The question was at which pressure the mean nearest-neighbour distance of AlIn2Sb2As (Imm2) reaches 2.599 Å, to within 0.005 Å. I've tried to answer it with PET-OMAD-S calculations in UPET 0.3.1. We can run at 0, 1.5, 3 and 4.5 GPa, but not at anything in between or beyond those.

Starting at 0 GPa, I obtained 2.612 Å. Because pressure usually brings the atoms closer together, a value that is too high tells you which side of the range to search. I therefore went to 3 GPa and got 2.562 Å. With the target somewhere between the values at 0 GPa and 3 GPa, the obvious next step was a run at 1.5 GPa. It came out at 2.585 Å. So the search ends without a match. The target, 2.599 Å, falls between the results for the neighbouring settings 0 GPa and 1.5 GPa, and neither is within the tolerance. The closest result is 2.612 Å, for 0 GPa. On a straight line between the two, the target would be met at about 0.7 GPa.